**Search over biaxial strain in the (001) plane for a chosen mean nearest-neighbour distance of MnCdTeSe (Cm)**

This section searches for the biaxial strain in the (001) plane at which MnCdTeSe (Cm) has a mean nearest-neighbour distance of 2.6428 Å, within 0.0007 Å. The runs use SevenNet-l3i5 in SevenNet 0.13.0. The data set covers -1.5, -1, -0.5 and 0 % and no intermediate settings.

The first run, at 0 %, gives 2.6444 Å. The value so far is too high. Since stretching a crystal usually moves its atoms apart, the next run uses -1 %, which gives 2.6373 Å.

Between -1 % and 0 % the value passes the target. A run at -0.5 %, in that range, gives 2.6408 Å. Neither -0.5 % nor 0 % gives a result within the tolerance, even though these neighbouring settings enclose the target of 2.6428 Å. The better of the two is 0 %, at 2.6444 Å. A linear estimate between them puts the target at about -0.22 %.